For Ca2LiOsO6 (Fm-3m), we look for the pressure that gives a volume per atom of 10.474 Å³, to within 0.050 Å³. Each run is a PBE calculation in the unnamed code. We can carry out runs at 0, 3, 6 and 12 GPa and at no other settings.

Starting at 0 GPa, we find 11.494 Å³.
So far the value is too high. Physics gives a clear hint here: pressure lowers the volume per atom. Following that hint, we move to 3 GPa and obtain 11.183 Å³.
A linear estimate from the last two runs puts the target near 9.8 GPa. The nearest setting we can use is 12 GPa, and it gives 10.469 Å³.
This result lies within the tolerance, which completes the search.